**Electron affinity of ZrTiPtS6 (single layer) as a function of biaxial strain in its plane**

Calculations with r2SCAN in GPAW 26.7.0 are used to identify the biaxial strain in its plane that brings the electron affinity of ZrTiPtS6 (single layer) to 5.334 eV, within 0.005 eV. The set of permitted settings comprises 0, +0.75, +1.5 and +3 % and nothing beyond these.

At +0.75 %, the first run produces a value of 5.319 eV. The value falls short of the target, but one run gives no indication of the direction to take. A second run at +1.5 % gives 5.345 eV. No available setting reproduces the target of 5.334 eV within the tolerance. It lies between the results for the neighbouring settings +0.75 % and +1.5 %, of which +1.5 % comes closer, giving 5.345 eV. A straight line through the two results reaches the target at approximately +1.18 %.